The question considered here is the biaxial strain in the (11-20) plane at which Li16Nb2N8O (R-3) attains a density of 2.709 g/cm³, with a tolerance of 0.006 g/cm³. Calculations with PET-OMat-S, carried out in UPET 0.3.1, are used to answer it. Calculations are available only at -1.5, -0.75, 0, +0.75 and +1.5 %.

A first calculation at 0 % yields 2.683 g/cm³.

So far the result is too low. It is known that stretching a crystal usually lowers its density. The search therefore moves to -1.5 %, and the result there is 2.739 g/cm³.

The last two results, joined by a straight line, point to about -0.70 %. The nearest available setting is used, at -0.75 %, and gives 2.711 g/cm³.

This satisfies the tolerance. The search therefore ends, having required three runs in total.